### Which of the crystals of space group C2/m has the wanted formation energy

The task is to find, among 12 crystals of space group C2/m, one whose formation energy is −0.9973 eV/atom within 0.0500 eV/atom. The formation energy comes from PBEsol calculations in GPAW, run for one candidate at a time.

The mean nearest-neighbour distance of each candidate is already known from earlier calculations:

```
candidate   mean nearest-neighbour distance (Å)
Ti5TaC6                                   2.151
Al5InN6                                   2.007
Ti2FeSe2S2                                2.350
LiFeAgTe2                                 2.680
Na4AlAgSn2                                2.960
ZrTi5N6                                   2.095
Ta5MoC6                                   2.205
Al6Au5Pd                                  2.614
Ga6FeMo                                   2.647
Cd5TeSe4                                  2.768
Na6LiAuS4                                 2.541
Au3SnBi2                                  2.858
```

Among crystals of space group C2/m, a larger mean nearest-neighbour distance has mostly gone with a higher formation energy in earlier results, so the next candidate is chosen accordingly. For LiFeAgTe2, the first candidate, the result is 0.1128 eV/atom. To bring the value down, the next candidate has a smaller mean nearest-neighbour distance: ZrTi5N6 (2.095 Å). The result is −1.8850 eV/atom. From the last two results, the linear estimate is a mean nearest-neighbour distance of about 2.355 Å. Among those left, Ti2FeSe2S2 is nearest with 2.350 Å. It gives −1.1157 eV/atom. The result is below the target, so I moved to a crystal with a larger mean nearest-neighbour distance, namely Na6LiAuS4 at 2.541 Å. It gives −0.9856 eV/atom. That result is within the tolerance of the target, so this is the crystal the search was after.